# Share of Ca replaced by Zn and the volume per atom of CaF2 (fluorite)

This part of the data set records a search for the share of Ca replaced by Zn that brings the volume per atom of CaF2 (fluorite) to 10.822 Å³, to within 0.200 Å³, using calculations with SevenNet-0 in SevenNet. The settings available for runs are 0, 25, 50, 75 and 100 %, and each run uses exactly one of them.

A first calculation at 50 % returns 12.381 Å³.

The value is above the target. Since one run alone does not tell in which direction to go, a second one follows at 100 %, giving 10.769 Å³.

As this lies within the tolerance of the target, the search ended at this point.

By interpolation between the calculated points, the value would be exactly 10.822 Å³ at about 98.4 %.